Finding the pressure that gives MgTe (P6_3mc) the minimum direct gap I want

The aim is to locate the pressure for which the minimum direct gap of MgTe (P6_3mc) comes to 2.91 eV within 0.03 eV, using PBE in SIESTA. Runs are only possible at 0, 1.5, 3 and 4.5 GPa, so the answer has to come from one of those settings.

A first calculation at 0 GPa comes out at 2.41 eV. The first run used the setting at the very end of the range, and its result was too low, so the search continued with the settings on the only side left, beginning with 1.5 GPa. It gave 2.59 eV. From a straight line through the last two runs, the target should be met at around 4.2 GPa. The closest setting is 4.5 GPa, and it gives 2.92 eV. That falls within the tolerance, so no further runs are needed.